Search over biaxial strain in the (001) plane for a set mean nearest-neighbour distance in Hf4P4C (I4/mmm)

The target is a mean nearest-neighbour distance of 2.3977 Å for Hf4P4C (I4/mmm), with a tolerance of 0.0010 Å. The setting varied is biaxial strain in the (001) plane. Each run is a PBEsol calculation in VASP. The choice of setting is limited to -3.6, -2.4, -1.2 and 0 %.

Starting at 0 % gives a value of 2.4160 Å. The value so far is too high. It is known that stretching a crystal usually moves its atoms apart. The next setting is therefore -2.4 %. It gives 2.3982 Å. This is within the tolerance of the target. The search ends.